## Tuning the maximum atomic spin moment of La2NiO4 (I4/mmm) by biaxial strain in the (001) plane

Target: a maximum atomic spin moment of 0.509 μB for La2NiO4 (I4/mmm), within 0.007 μB. Parameter: biaxial strain in the (001) plane. Method: PBEsol in VASP 6.6.1. Settings other than -1, 0, +1 and +2 % cannot be run.

A first calculation at +1 % yields 0.440 μB. As the value is too low and one run gives no direction, a second calculation is performed at 0 %, with the result 0.417 μB. The result moved away from the target. A run on the opposite side, at +2 %, yields 0.505 μB. The result is within the tolerance, so no further runs are needed. Total: three runs.